We are looking for a mean nearest-neighbour distance of 2.52 Å, within 0.01 Å, among 13 crystals that contain cobalt. The mean nearest-neighbour distance is calculated for one crystal at a time, with MEAM in LAMMPS 22 Jul 2025.

To guide the choice, we use the mean atomic mass, which is known for all candidates:

```json
[
  {"candidate": "Fe7Co (Cmmm)", "mean atomic mass (u)": 56.2},
  {"candidate": "Fe3Co3Ni2 (Pmmm)", "mean atomic mass (u)": 57.7},
  {"candidate": "Fe3CoNi2 (P4/mmm)", "mean atomic mass (u)": 57.3},
  {"candidate": "MnCoNi2 (Pmmm)", "mean atomic mass (u)": 57.8},
  {"candidate": "CoCu4 (C2/m)", "mean atomic mass (u)": 62.6},
  {"candidate": "FeCoNi2 (Cmmm)", "mean atomic mass (u)": 58.0},
  {"candidate": "Co5Ni4 (I4/mmm)", "mean atomic mass (u)": 58.8},
  {"candidate": "Fe2Co (Cmme)", "mean atomic mass (u)": 56.9},
  {"candidate": "Fe2Co3Ni5 (P4/mmm)", "mean atomic mass (u)": 58.2},
  {"candidate": "CoCu2 (C2/m)", "mean atomic mass (u)": 62.0},
  {"candidate": "FeCo (Cm)", "mean atomic mass (u)": 57.4},
  {"candidate": "Fe2CoNi (P-6m2)", "mean atomic mass (u)": 57.3},
  {"candidate": "Co2Cu (I4/mmm)", "mean atomic mass (u)": 60.5}
]
```

For crystals that contain cobalt, earlier results show the mean atomic mass and the mean nearest-neighbour distance mostly rising together, so a higher mean atomic mass suggests a larger mean nearest-neighbour distance. That guides our choice.

We start with FeCo, which gives 2.44 Å. Since the result is too low, CoCu4 comes next. Its mean atomic mass of 62.6 u is higher. The calculation gives 2.54 Å. Using a linear estimate through the last two points, we aim for a mean atomic mass of about 61.6 u. That leads us to CoCu2, with 62.0 u, and the result is 2.52 Å. The result is close enough, so the search can stop here with this crystal.